## Finding a crystal with a given ionisation energy among films that contain oxygen

Which of 12 films that contain oxygen has an ionisation energy of 6.25 eV, within 0.10 eV? To answer this, PBEsol calculations are run in the unnamed code on one candidate after another.

Earlier calculations give the mean nearest-neighbour distance for each candidate, as shown in the following table.

| candidate | crystal structure | film | mean nearest-neighbour distance (Å) |
|---|---|---|---|
| YVO4(101) | I4_1/a | 4.6 Å | 1.79 |
| Mg3Zn2O5(110) | I4/mmm | 4.2 Å | 2.10 |
| BaScIO2(100) | Cmcm | 6.0 Å | 2.35 |
| ZrGe2O6(11-20) | P-31m | 9.8 Å | 1.88 |
| ScVO4(101) | I4_1/a | 4.4 Å | 1.75 |
| MgGeO3(10-11) | R-3 | 12.3 Å | 1.87 |
| ZnMoO4(110) | P2/c | 3.6 Å | 1.78 |
| Y2ZnNiO6(11-20) | R-3 | 5.4 Å | 1.93 |
| Ca3CdO4(110) | P4/mmm | 7.1 Å | 2.33 |
| GaCuO2(100) | Pna2_1 | 5.3 Å | 1.88 |
| MgTiO3(11-20) | R3c | 10.1 Å | 1.88 |
| TiSiO4(001) | P2_1 | 4.8 Å | 1.65 |

Earlier results suggest a useful rule for films that contain oxygen: where the mean nearest-neighbour distance is larger, the ionisation energy is mostly lower. The search followed this rule in choosing candidates. As a starting point, GaCuO2(100) is calculated, giving an ionisation energy of 4.74 eV. Since the result lies below the target, the next candidate should have a smaller mean nearest-neighbour distance. This is TiSiO4(001), with 1.65 Å, and its calculation gives 6.28 eV. This value meets the target within the tolerance, so this crystal is the one being looked for.